### Looking through crystals that contain silicon for a given minimum direct gap

So here's the problem: of 12 crystals that contain silicon, which one has a minimum direct gap of 2.16 eV, to within 0.20 eV? We'll compute the minimum direct gap one candidate at a time, with r2SCAN in Quantum ESPRESSO 7.5. We took the structures as relaxed with PBE and then ran the calculations on them. The mean atomic mass of every candidate is known in advance, so here it is.

| candidate | structure | mean atomic mass (u) |
|---|---|---|
| MgSiO3 | R3c | 20.1 |
| SiO2 | C222_1 | 20.0 |
| MgSiN2 | R-3m | 20.1 |
| ZrSiC2 | Cm | 35.8 |
| ZrSiO4 | I-4m2 | 30.6 |
| HfSiO4 | F-43m | 45.1 |
| SiO2 | P3_121 | 20.0 |
| TiPtSi | half-Heusler | 90.3 |
| MgSiP2 | Pna2_1 | 28.6 |
| SiC | zinc blende | 20.0 |
| TiSiO4 | Cmmm | 23.3 |
| MgSiN2 | I-42d | 20.1 |

We can lean on what is known for crystals that contain silicon. There, those with a higher mean atomic mass have mostly shown a smaller minimum direct gap, and this guides the choice.

We start with HfSiO4, and its minimum direct gap comes out at 5.36 eV. The result is above the target, so we pick a crystal with a higher mean atomic mass, namely TiPtSi at 90.3 u, and get 2.10 eV. That is within the tolerance, so this crystal is the one we were looking for, found after two runs.